## Screening crystals of space group Imm2 that contain tin for a target band gap

We searched among 11 crystals of space group Imm2 that contain tin for one with a band gap of 0.5 eV, within 0.1 eV, calculating the band gap with PBE in Quantum ESPRESSO for one candidate at a time.

The candidates and their volume per atom, taken from earlier calculations, are summarised in the following table.

```json
[
  {"candidate": "TiSnPb2O6", "volume per atom (Å³)": 13.61},
  {"candidate": "Hf2TiSnPb4O12", "volume per atom (Å³)": 14.17},
  {"candidate": "Si2Sn", "volume per atom (Å³)": 25.09},
  {"candidate": "Si4Ge3Sn3", "volume per atom (Å³)": 25.84},
  {"candidate": "GeSn3C2", "volume per atom (Å³)": 21.64},
  {"candidate": "Zr2HfNi3Sn3", "volume per atom (Å³)": 19.31},
  {"candidate": "HfTiSn2O8", "volume per atom (Å³)": 12.18},
  {"candidate": "Si4GeSnC4", "volume per atom (Å³)": 13.09},
  {"candidate": "Si3Sn2", "volume per atom (Å³)": 26.17},
  {"candidate": "Si3Ge2Sn", "volume per atom (Å³)": 23.85},
  {"candidate": "HfTi2Ni3Sn3", "volume per atom (Å³)": 18.14}
]
```

Among crystals of space group Imm2 that contain tin, earlier results indicate that a larger volume per atom is mostly accompanied by a smaller band gap. This relation was used to select the next candidate.

1. The initial calculation, for TiSnPb2O6, gives 2.4 eV.
2. This is above the target, so we turned to a crystal with a larger volume per atom, namely Si2Sn (25.09 Å³), which gives 0.3 eV.
3. A straight line through the last two results puts the target at a volume per atom of about 24.00 Å³. Of the candidates left, Si3Ge2Sn comes nearest, with 23.85 Å³. It gives 0.2 eV.
4. The value for Si3Ge2Sn departs further from the target, against the expected trend, so the volume per atom evidently does not determine the outcome on its own. We nevertheless continued the search. As the value lies below the target, the search continued with GeSn3C2, which has a smaller volume per atom of 21.64 Å³ and gives 0.0 eV.
5. Contrary to the rule of thumb, the result for GeSn3C2 moved away from the target, indicating that the volume per atom is not the sole factor, and the search continued with the remaining candidates. As the value lies below the target, the search continued with Zr2HfNi3Sn3, which has a smaller volume per atom of 19.31 Å³ and gives 0.5 eV.

This crystal is therefore the one sought, and the search ended after five runs.